The following question is considered: at which share of Te replaced by Se is an ionisation energy of 4.322 eV obtained for GeTe (single layer), within 0.010 eV? It is answered by calculations with PBE in GPAW. The settings open to calculation are restricted to 0, 37.5, 50, 75 and 100 %.

The search is begun at 0 %, where 4.230 eV is obtained. A value that is too low was obtained in the first run, which used the end point of the range of settings. The remaining settings all lie on one side of it, and 50 % is taken next. It gives 4.357 eV.

If the last two runs are joined by a straight line, the target is reached at about 36 %. The nearest setting that can be used is 37.5 %, where the value is 4.325 eV. Since this falls within the tolerance, the search is complete, three runs having been made.

All runs described in the preceding paragraphs are collected in the following table, in the order in which they were performed.

```
share replaced (%)  ionisation energy (eV)
0                                    4.230
50                                   4.357
37.5                                 4.325
```